**Candidates among crystals of space group P-6m2 for a required maximum atomic spin moment**

Which of 11 crystals of space group P-6m2 has a maximum atomic spin moment of 1.41 μB, within 0.07 μB? The maximum atomic spin moment is calculated with PBE in VASP 6.6.1, one candidate at a time. Prior to these calculations, all structures were relaxed using PBEsol.

The table below lists the candidates together with their density of states near the Fermi level, as obtained in earlier calculations.

| candidate | DOS within 0.2 eV of the Fermi level (states/eV per atom) |
|---|---|
| Mn2AlAs3 | 0.66 |
| Co2AuSn | 1.08 |
| FeSbTe2S2 | 0.64 |
| Sc2CoSiN4 | 0.80 |
| InCo3NiCu3 | 1.00 |
| ScCrInC | 0.77 |
| Sc2MnSiN4 | 0.25 |
| CoPd2RuGe2 | 0.81 |
| Y2AlCoO6 | 0.38 |
| Y2CrCoO6 | 0.62 |
| Co3NiCu3Ag | 0.84 |

In earlier results for crystals of space group P-6m2, the density of states near the Fermi level and the maximum atomic spin moment mostly change in opposite directions: a higher density of states near the Fermi level is accompanied by a smaller maximum atomic spin moment. The choice of candidates follows this trend.

The first candidate is Co2AuSn, and its maximum atomic spin moment comes out as 1.25 μB. Too low a value calls for a lower density of states near the Fermi level, and InCo3NiCu3, with 1.00 states/eV per atom, is calculated next, yielding 1.45 μB. The target, 1.41 μB, is met by this crystal, which is therefore the one sought.